We seek the thickness of a film with (11-20) faces at which the minimum direct gap of MgBeO2 (P3m1) reaches 3.240 eV within 0.010 eV, using calculations with LDA in GPAW. All crystal structures were relaxed beforehand with PBEsol. Computations were restricted to 4.5, 7.5, 10.5 and 13.5 Å.

The first run, at 7.5 Å, gives 3.411 eV. This exceeds the target, and a single point does not show which way to move. A run at 13.5 Å gives 3.495 eV. Wrong direction, so we turn to 4.5 Å, on the other side, which gives 3.235 eV. This meets the target within tolerance, which ends the search.